Finding the biaxial strain in the (001) plane that gives HgPd (P4/mmm) a chosen maximum zone-centre phonon frequency without LO shift

Here the maximum zone-centre phonon frequency without LO shift of HgPd (P4/mmm) should come out at 141 cm⁻¹, within 1 cm⁻¹. The unknown is the biaxial strain in the (001) plane. We search for it with PET-OMat-S runs in UPET 0.3.1. Bear in mind that the runs are limited to 0, +1.5, +3 and +4.5 %.

A first calculation at 0 % gives 148 cm⁻¹. The first setting was the outermost one available. Its value was too high. So the remaining choices all lie on one side. We try +1.5 % next and obtain 145 cm⁻¹.

Fit a straight line to the last two points. It meets the target at about +3.5 %. So the next run is at +3 %, the nearest setting, and gives 141 cm⁻¹. The target is met, so the search finishes.